For CuO2 (Cmcm), I searched for the pressure that gives a lattice parameter b of 9.08 Å within 0.04 Å, using calculations with LDA in SIESTA. The settings available to me were 0, 5, 10 and 20 GPa, and no others.

My first run, at 0 GPa, gave 9.56 Å.

Because pressure usually shortens the lattice parameters, and my value was too high, I tried 5 GPa next and obtained 9.33 Å.

A linear estimate from the last two runs put the target at about 10.4 GPa. I could not use that value exactly, so I ran 10 GPa instead and obtained 9.10 Å.

That is close enough to the target of 9.08 Å, and the search ended after three runs.